The search concerns BN (wurtzite): which biaxial strain in the (10-10) plane gives an isotopically pure lattice thermal conductivity at 300 K of 1537.0 W/(m K), within 20.0 W/(m K)? It is carried out with PBEsol in VASP 6.6.1. Runs are restricted to the settings -2, -1, 0, +1 and +2 %.

A first run at 0 % gives 1348.4 W/(m K). The value is too low, and the direction to go is not yet clear. A second run at +2 % gives 1083.1 W/(m K).

The last two runs, joined by a straight line, point to about −1.4 %. At −1 %, the nearest available, 1446.3 W/(m K) is obtained. A linear estimate from the last two runs puts the target near −1.7 %. The closest setting available is −2 %, which gives 1550.3 W/(m K). This result lies within the tolerance, so no further runs are needed. Total: four runs.

For reference, the runs are tabulated below in the order in which they were made.

| strain (%) | lattice thermal conductivity at 300 K, single isotopes (W/(m K)) |
|---|---|
| 0 | 1348.4 |
| 2 | 1083.1 |
| −1 | 1446.3 |
| −2 | 1550.3 |